**TiSi2 (Fddd): finding the right thickness of a film with (001) faces for a target work function**

Task: tune the thickness of a film with (001) faces until TiSi2 (Fddd) has a work function of 4.233 eV, within 0.010 eV. All runs are LDA in Quantum ESPRESSO 7.5. The available settings are limited to 4.2, 6.3, 8.5 and 10.6 Å, and the answer must be sought among these.

First run at 6.3 Å: 3.990 eV.

Below target. A second run at 4.2 Å should show the direction. It gives 4.238 eV. That is within the tolerance, so the search stops here after two runs.